Which biaxial strain in the (001) plane sets the maximum atomic spin moment of MnFe3B4 (Pm) to a given value

The aim is the biaxial strain in the (001) plane at which MnFe3B4 (Pm) has a maximum atomic spin moment of 2.23 μB (tolerance 0.01 μB). Runs were done with r2SCAN in VASP. The structures had been relaxed with PBEsol beforehand. Only -2, -1, 0, +1 and +2 % can be run, and nothing in between.

The initial calculation at 0 % gives 2.27 μB.
Too high. With a single point the direction is unknown, so a second run at -1 %: 2.23 μB.
This meets the target within the tolerance. Total: two runs.